We are looking for a crystal among 13 crystals that contain gallium whose band gap is 1.13 eV, to within 0.09 eV. Each candidate is calculated with LDA in Quantum ESPRESSO 7.5, one after the other. Previous calculations supply the volume per atom of each candidate. They are summarised in the following table.

| candidate | structure | volume per atom (Å³) |
|---|---|---|
| GaIn2AsN2 | P3m1 | 17.1 |
| ScGa3 | Cu3Au type | 16.0 |
| GaAlAs2 | P3m1 | 22.2 |
| Ga3AsP2 | I-4m2 | 20.3 |
| Ga4InP5 | R3m | 20.6 |
| BaGaSiH | P3m1 | 19.4 |
| GaBPN | P-6m2 | 15.1 |
| Ga4Sb3P | P-43m | 25.4 |
| BaGaO2F | P4/mmm | 12.4 |
| ScGa2InO6 | P-3m1 | 10.9 |
| ScGaO3 | R3c | 10.3 |
| AlGaSbP | P3m1 | 23.6 |
| GaInSb2 | P-4m2 | 30.4 |

For crystals that contain gallium, previous results suggest that the volume per atom and the band gap tend to move in opposite directions: a larger volume per atom mostly means a smaller band gap. The search makes use of this.

1. The first candidate is GaAlAs2, and its band gap comes out as 0.72 eV.
2. That is too low, so the next candidate should have a smaller volume per atom. We chose Ga3AsP2, whose volume per atom is 20.3 Å³, and it gives 1.27 eV.
3. From a linear estimate through the last two points, the target corresponds to a volume per atom near 20.8 Å³. The closest candidate left is Ga4InP5, at 20.6 Å³, which yields 1.09 eV.

The result lies close enough to 1.13 eV, which makes this crystal the one we wanted. The search ended after three runs.